# Target mean nearest-neighbour distance among crystals of space group P3m1

Here I try to find, out of 15 crystals of space group P3m1, one whose mean nearest-neighbour distance is 2.29 Å within 0.02 Å. Each candidate is calculated separately with optB86b-vdW in VASP. The table gives the known mean atomic mass of each candidate.

```
candidate   mean atomic mass (u)
HfWTe4                    145.46
FeNiPt                    103.21
B3SbAs2                    50.67
ZrSeS                      67.42
Ti2Cu3Ag                   65.71
W2Te3Se                   138.24
Ge7Pb                      89.45
Al4TeSeS2                  47.33
Hf3Mo3C2N4                 75.28
Zr3Al2W3C4                 77.27
CuPtIrRu                  137.98
Ti3Al2W3C4                 66.43
TiSnSe2S2                  64.77
Hf3Al2W3C4                 99.08
AlBN2                      16.45
```

Earlier results for crystals of space group P3m1 show that those with a higher mean atomic mass mostly have a larger mean nearest-neighbour distance. I used this to choose among the candidates.

1. The first candidate is B3SbAs2, with a mean nearest-neighbour distance of 2.10 Å.
2. Too low, so next comes Hf3Mo3C2N4 with a higher mean atomic mass of 75.28 u, giving 2.22 Å.
3. A straight line through the last two results puts the target at a mean atomic mass of about 89.64 u. Of the remaining candidates, Ge7Pb comes nearest (89.45 u), and it gives 2.53 Å.
4. From a straight line through the last two points, the target should lie at a mean atomic mass of about 78.48 u. Among the remaining crystals, Zr3Al2W3C4 at 77.27 u is closest. It gives 2.29 Å.

This crystal meets the target of 2.29 Å, which ends the search.